The aim is to identify which of 9 films with (110) faces has a maximum atomic spin moment of 3.6 μB, within 0.1 μB. The maximum atomic spin moment is calculated for one candidate at a time with PBEsol in VASP. For each candidate, the density of states near the Fermi level has been obtained in earlier calculations. These values are listed here.

| candidate | crystal structure | film | DOS within 0.2 eV of the Fermi level (states/eV per atom) |
|---|---|---|---|
| CoNiCu2(110) | Pmmm | 4.1 Å | 1.16 |
| KMnFeAs2(110) | Cmme | 4.9 Å | 0.66 |
| Co(110) | – | 9 Å, Co at the surface | 1.12 |
| ZnFeNi2(110) | Pmmm | 8.1 Å | 0.73 |
| Fe2CoNi(110) | Pmmm | 8.1 Å | 1.09 |
| Cr3Te4(110) | C2/m | 3.7 Å | 0.46 |
| AlCoPtIr(110) | – | 8 Å, Pt at the surface | 1.21 |
| MnFe2Ni3(110) | Pmmm | 8.1 Å | 0.93 |
| InNi6Pd(110) | – | 8 Å, In at the surface | 1.51 |

In earlier results for films with (110) faces, the density of states near the Fermi level and the maximum atomic spin moment mostly move in opposite directions: a higher density of states near the Fermi level goes with a smaller maximum atomic spin moment. This trend is used in selecting the next candidate. A first calculation for ZnFeNi2(110) gave a maximum atomic spin moment of 2.8 μB. Being below the target, the result points to a lower density of states near the Fermi level. For Cr3Te4(110) (density of states near the Fermi level 0.46 states/eV per atom), the calculation gave 3.6 μB. The target of 3.6 μB is thereby met within the tolerance, and this crystal is identified as the one sought.